One by one, 10 crystals of space group I4_1/amd can be calculated with PBEsol in Quantum ESPRESSO. The question is which of them has a bulk modulus of 217.7 GPa, within 6.0 GPa.

From earlier calculations, the formation energy of each candidate is already known:

| candidate | formation energy (eV/atom) |
|---|---|
| LiAlO2 | -2.7712 |
| YVS4 | -1.2520 |
| ZrCO4 | -2.3843 |
| ZrSiO4 | -3.2485 |
| SnO2 | -1.6770 |
| YVO4 | -3.1172 |
| HfSiO4 | -3.3116 |
| TiO2 | -3.1569 |
| CaCrO4 | -2.4498 |
| YVSe4 | -0.9758 |

Within crystals of space group I4_1/amd, earlier results link a higher formation energy to a lower bulk modulus in most cases. That link steers the choice.

First up is YVSe4, which gives 51.5 GPa. The value falls short, which calls for a lower formation energy. Next comes YVO4, with -3.1172 eV/atom, and it yields 138.0 GPa. Since the result is too low, the search turns to HfSiO4, whose formation energy is lower at -3.3116 eV/atom. Its result is 231.0 GPa. A linear estimate from the last two results points to a formation energy near -3.2838 eV/atom. The closest remaining candidate is ZrSiO4, with -3.2485 eV/atom, and its result is 220.7 GPa. That is close enough to the target to end the search, after four runs, with this crystal.